The search concerns which of 12 crystals that contain silicon has a density of states near the Fermi level of 0.09 states/eV per atom to within 0.02 states/eV per atom. Candidates are evaluated one by one using rev-vdW-DF2 in Quantum ESPRESSO. The geometries used here were obtained from an earlier relaxation with PBEsol. The candidates are listed below together with their known mean atomic masses.

| candidate | structure | mean atomic mass (u) |
|---|---|---|
| ZrVMoSi6 | P2 | 45.2 |
| SiGe2Sn | P3m1 | 73.0 |
| SiSn3 | P3m1 | 96.1 |
| ZrTiMoSi6 | P2 | 44.8 |
| ZrHfMoSi6 | P2 | 59.4 |
| ZrSiGe2 | P3m1 | 66.1 |
| NbV2WSi4 | Pmm2 | 61.4 |
| Ni2PdPtSi4 | Pm | 66.4 |
| Si5Ge3Sn2 | R3m | 59.6 |
| ZrNbV2Si4 | Pmm2 | 49.8 |
| SiGe2Pb | P3m1 | 95.1 |
| WSiGe | I4mm | 94.9 |

Candidates are selected on the basis that, for crystals that contain silicon, earlier results mostly link a higher mean atomic mass with a lower density of states near the Fermi level.

The search begins with ZrSiGe2, for which a density of states near the Fermi level of 0.45 states/eV per atom is calculated.

Since this result is too high, a crystal with a higher mean atomic mass is selected next: SiSn3, with 96.1 u, which gives 0.10 states/eV per atom.

With this value, the target of 0.09 states/eV per atom is reached, and this crystal was taken as the answer after two runs.